**Finding the biaxial strain in the (110) plane at which Cs2Sn2Br3Cl3 (P4mm) reaches a target mean nearest-neighbour distance**

At what biaxial strain in the (110) plane is the mean nearest-neighbour distance of Cs2Sn2Br3Cl3 (P4mm) 2.986 Å, to within 0.001 Å? We find out with PET-OMAD-S+D3(BJ) calculations in UPET 0.3.1. Runs are possible only at -0.8, 0, +0.8 and +1.6 %.

At -0.8 %, the first result is 2.966 Å.

The current result is too low. It is known that stretching a crystal usually moves its atoms apart. This points to 0 %, which gives 2.978 Å.

The last two runs, joined by a straight line, point to about +0.53 %. The next run, at +0.8 %, the nearest available setting, gives 2.986 Å.

That is within the tolerance. The search ends after three runs.

The table below lists all runs in the order in which they were made.

\begin{tabular}{lr}
\hline
strain (\%) & mean nearest-neighbour distance (Å) \\
\hline
-0.8 & 2.966 \\
0 & 2.978 \\
0.8 & 2.986 \\
\hline
\end{tabular}